Protocol: setting the volume per atom of MoN (NiAs type) through the biaxial strain in the (11-20) plane

Target: a volume per atom of 9.890 Å³ for MoN (NiAs type), within 0.010 Å³, reached by adjusting the biaxial strain in the (11-20) plane. Method: PBEsol, in VASP 6.6.1. We can perform runs at 0, +0.75, +1.5 and +2.25 %, but at no other settings.

Run 1 is made at +2.25 %. It gives 10.086 Å³. So far the result is too high. It is known that stretching a crystal usually gives it more volume. The search therefore continues with +0.75 %, and the calculation returns 9.891 Å³. This value satisfies the tolerance, so the protocol stops at this point.